The aim is to find the pressure at which TiRuS4 (Cmmm) has a volume per atom of 17.00 Å³, within 0.06 Å³. Method: PBEsol in VASP. Runs are possible only at the following settings: 0, 2.5, 5, 7.5 and 10 GPa.

The first run, at 0 GPa, gives 17.94 Å³. 2.5 GPa comes next, because pressure lowers the volume per atom and the value so far is too high. It gives 17.58 Å³. A straight line through the two latest runs points to about 6.5 GPa. The run at 7.5 GPa, closest to it, gives 16.96 Å³. The result lies within the tolerance, so no further run is needed.